At what strain along [0001] under uniaxial stress does the uniaxial stress of MgCd5Te3Se3 (P3m1) reach 0.522 GPa, to within 0.050 GPa? We answer this with PET-OMAD-S calculations in UPET 0.3.1. Calculations are available only at -1, -0.5, +0.5 and +1 %, so the answer has to be one of these settings.

The first run, at −1 %, gives −0.500 GPa. At present the result is too low. We know that more stretching needs more tensile stress, and this points towards −0.5 %. That setting gives −0.246 GPa. A straight line through the last two runs reaches the target at about +1.01 %. The nearest available setting is +1 %, which gives 0.539 GPa. This lies within the tolerance, so 0.522 GPa counts as reached after three runs in total.

All of the calculations mentioned so far appear below, listed in the order in which they were run.

```
strain (%)  uniaxial stress (GPa)
−1                         −0.500
−0.5                       −0.246
1                           0.539
```